### A screen of crystals of space group C2/c by band gap

Which of 8 crystals of space group C2/c has a band gap of 4.434 eV, within 0.100 eV? The band gap was calculated for one candidate at a time with PBE+D3(BJ) in CP2K 2026.2.

For every candidate, the mean atomic mass is known beforehand and given below.

| candidate | mean atomic mass (u) |
|---|---|
| Li2TeO3 | 32 |
| GeSe2 | 77 |
| CsGaS2 | 67 |
| SnO2 | 50 |
| CsLuC2O6 | 43 |
| Sb2Te3 | 125 |
| SI2O6 | 42 |
| InCuO | 65 |

Within crystals of space group C2/c, the mean atomic mass and the band gap have mostly moved in opposite directions in earlier results, those with a higher mean atomic mass having a smaller band gap. The next candidate is chosen accordingly.

Starting with CsGaS2, the result is 3.110 eV. The value lies below the target. CsLuC2O6, whose mean atomic mass is lower at 43 u, is therefore calculated next and gives 4.383 eV. This is the crystal that was looked for, and the search concludes after two runs.